Progress on matching a set formation energy among crystals of three elements

The question for this part of the work was which of 13 crystals of three elements reaches a formation energy of −0.6474 eV/atom, within 0.0700 eV/atom. We answered it with MACE-MPA-0 calculations in MACE, one candidate after another. The table below lists the mean nearest-neighbour distance of the candidates, taken from calculations carried out earlier.

| candidate | mean nearest-neighbour distance (Å) |
|---|---|
| Al4CuRh (C2/m) | 2.6273 |
| MnGa2Mo (P2_1/m) | 2.6013 |
| ScFePd (Imma) | 2.6556 |
| YAgSi (P-62m) | 2.7982 |
| TiNiGe (Pnma) | 2.4582 |
| CuSiO3 (R32) | 1.8474 |
| LiZn2Ni (Heusler) | 2.5535 |
| Al2PN (Pmc2_1) | 2.0300 |
| RuMoSi (half-Heusler) | 2.5277 |
| LaMoGe3 (P6_3/mmc) | 2.7010 |
| Sc3Mn3Sn2 (P-6m2) | 2.8437 |
| Al2AsP (F-43m) | 2.4081 |
| MgGeO3 (R-3) | 1.9201 |

Within crystals of three elements, earlier results show the mean nearest-neighbour distance and the formation energy rising together for the most part, with a larger mean nearest-neighbour distance mostly meaning a higher formation energy, and this informed the order of the search. Our starting point was MgGeO3, for which the calculation gave −2.2858 eV/atom. Since the value lay below the target, the next candidate was LaMoGe3, which has a larger mean nearest-neighbour distance of 2.7010 Å, and its calculation returned −0.4744 eV/atom. Following a straight line through the previous two results, we looked for a mean nearest-neighbour distance near 2.6264 Å. The best match left was Al4CuRh, with 2.6273 Å, and it gave −0.4196 eV/atom. The result for Al4CuRh moved away from the target, contrary to the rule of thumb, so the mean nearest-neighbour distance is evidently not all that counts. We continued the search from there. With the value above the target, we moved to RuMoSi, whose mean nearest-neighbour distance of 2.5277 Å is smaller, and found −0.2028 eV/atom. With RuMoSi, the result moved away from the target instead of toward it, a reminder that the mean nearest-neighbour distance does not decide everything. The search continued. With the value above the target, we moved to TiNiGe, whose mean nearest-neighbour distance of 2.4582 Å is smaller, and found −0.6801 eV/atom. With this result the sought crystal had been found, and no further candidates were examined.